# Search over pressure for a chosen minimum direct gap of Mg3Al2O6 (R3m)

For Mg3Al2O6 (R3m), the pressure is varied until the minimum direct gap reaches 4.449 eV within 0.020 eV. All runs use r2SCAN in VASP 6.6.1. The crystal structures were relaxed beforehand with a different method, PBEsol. The set of permitted settings is limited to 0, 4, 8 and 12 GPa.

The first run, at 4 GPa, gives 4.626 eV. The result lies above the target. To find the direction, a second run at 0 GPa is needed, and it gives 4.461 eV. The target of 4.449 eV is met within the tolerance after two runs.